The target is a mean nearest-neighbour distance of 2.582 Å for Al2Ru (I4/mmm), within 0.001 Å. The setting to vary is strain along [100] under uniaxial stress. Each run uses PBEsol in VASP 6.6.1. The settings at which a calculation may be performed are restricted to -1.5, -1, -0.5 and 0 %.

At −0.5 %, the first run yields 2.579 Å. So far the result was too low. It is known that stretching a crystal usually moves its atoms apart. That pointed to 0 % as the next setting. The run gave 2.582 Å. The value is close enough to the target. No further runs are needed.